At which pressure does the effective electron mass of ZrTeH2O6 (R-3) come to 1.097 mₑ, within 0.001 mₑ? We answer this with calculations using GLLB-SC in GPAW 26.7.0. A relaxation with r2SCAN precedes these calculations and fixes the structures. Runs are possible only at 0, 4, 8 and 16 GPa, and the search therefore stays within this set.

We begin with a run at 0 GPa. It gives 1.190 mₑ.

An extreme setting opens the search, and its result exceeds the target. The remaining candidates therefore all lie on one side. The protocol now runs 8 GPa and records 1.100 mₑ.

The value moves toward the target but falls short, so we go further, to 16 GPa, and obtain 1.097 mₑ.

This is close enough to the target of 1.097 mₑ, and the protocol ends after three runs.